This memo tracks a search: for NiRuGe2 (P2_1), what biaxial strain in the (010) plane brings the density to 9.30 g/cm³ within 0.01 g/cm³? Each run uses PET-OMat-S in UPET 0.3.1. For this study, runs are limited to -2.4, -1.6, -0.8 and 0 %, with nothing in between.

Starting point: 0 %, which gives 9.20 g/cm³. So far the result is too low. We know that stretching a crystal usually lowers its density, so that points to −1.6 % as the next setting. It gives 9.30 g/cm³. Close enough to the target of 9.30 g/cm³, so we are done after two runs.